Looking through crystals that contain yttrium for a set value of Debye temperature

The question is which of 10 crystals that contain yttrium has a Debye temperature of 296.7 K, to within 20.0 K. The Debye temperature is calculated for one candidate at a time with PET-OMAD-S in UPET 0.3.1. The mean nearest-neighbour distance of each candidate is known from earlier calculations:

| candidate | structure | mean nearest-neighbour distance (Å) |
|---|---|---|
| YSc4In2N7 | R3m | 2.2710 |
| LuYBiAs | R3m | 2.9108 |
| YGa5N6 | P-3m1 | 2.1564 |
| LaY2Se3 | Immm | 2.8545 |
| Y2Sc4AlGaN8 | Fmmm | 2.1811 |
| Y2GaSn2Sb | Amm2 | 2.9892 |
| YInN2 | P4/nmm | 2.2743 |
| YCu5 | P6/mmm | 2.5343 |
| YAlGa2N4 | P2/m | 2.1158 |
| Y2AsP | P4/mmm | 2.8408 |

Earlier results for crystals that contain yttrium show that those with a larger mean nearest-neighbour distance mostly have a lower Debye temperature, which guides the choice here.

First up is Y2Sc4AlGaN8, which gives 716.8 K. That is too high, so a crystal with a larger mean nearest-neighbour distance is next: LaY2Se3, whose mean nearest-neighbour distance is 2.8545 Å. It gives 229.4 K. Linear estimate from the last two results: a mean nearest-neighbour distance of about 2.7615 Å. The closest remaining candidate is Y2AsP, at 2.8408 Å, which gives 360.8 K. Search ended with nothing in range. To reach 296.7 K, the crystal would need a mean nearest-neighbour distance somewhere between 2.8408 Å and 2.8545 Å, judging by the results so far and the rule we have followed. No untried candidate falls there. Best result: 360.8 K, for Y2AsP.